### Finding the biaxial strain in the (0001) plane that gives MoP (NiAs type) a target maximum zone-centre phonon frequency without LO shift

Target: a maximum zone-centre phonon frequency without LO shift of 431.14 cm⁻¹ ± 2.00 cm⁻¹ for MoP (NiAs type). The setting varied is biaxial strain in the (0001) plane, and each run is a PET-OMat-S calculation in UPET. The available settings are limited to -2, -1, 0, +1 and +2 %.

At 0 %, the starting point, the result is 440.06 cm⁻¹. The value is above the target. With only one point the direction is unclear, so +2 % is tried next, giving 424.99 cm⁻¹.

On a straight-line estimate the target falls at about +1.2 %, so the next run is at the nearest setting, +1 %. It gives 431.94 cm⁻¹. The value is accepted, being within the tolerance, and the search ends.